## Finding the biaxial strain in the (110) plane that gives YRh3B (Pm-3m) a chosen density

Problem: find the biaxial strain in the (110) plane for which the calculated density of YRh3B (Pm-3m) lies within 0.030 g/cm³ of 9.494 g/cm³. Method: PBEsol, in VASP. Only the following settings are available for runs: 0, +1.5, +3 and +4.5 %.

At +4.5 %, the starting point, the result is 8.988 g/cm³.

Here stretching a crystal usually lowers its density. With the value so far too low, that places the next run at +3 %, and the result there is 9.159 g/cm³.

The linear estimate from the last two runs is about +0.1 %. The nearest setting we can use is 0 %, and it yields 9.494 g/cm³.

That is within the tolerance, and the search is complete.

The runs discussed so far are summarised below, in the sequence in which they were performed.

| strain (%) | density (g/cm³) |
|---|---|
| 4.5 | 8.988 |
| 3 | 9.159 |
| 0 | 9.494 |